The problem is to find which of 8 crystals that contain gold has a net spin moment per atom of 0.17 μB, within 0.04 μB. The net spin moment per atom is calculated with LDA in VASP, for one candidate at a time. Before these calculations, the structures were relaxed with a different method, PBEsol.

For each candidate, the density of states near the Fermi level has already been calculated. The table gives these values.

```
candidate,DOS within 0.2 eV of the Fermi level (states/eV per atom)
TiAu (CsCl type),1.729
FeNiAu2 (P4/mmm),1.488
TiAu (WC type),1.500
Mn3Zn4Au (Cmmm),0.684
Co3Au3Sn2 (R-3m),1.004
TiAu (Pmma),1.173
InCoAu2Sn2 (Immm),0.682
MnAuSb (P4/nmm),0.647
```

For crystals that contain gold, earlier results indicate that the net spin moment per atom is mostly smaller where the density of states near the Fermi level is higher. The choice of candidate is guided accordingly.

1. For MnAuSb, the first candidate, the net spin moment per atom is found to be 1.09 μB.
2. This is too high, so a crystal with a higher density of states near the Fermi level is taken next: TiAu (WC type), with a density of states near the Fermi level of 1.500 states/eV per atom. It gives 0.17 μB.

This crystal is therefore the one sought, and the search ends here.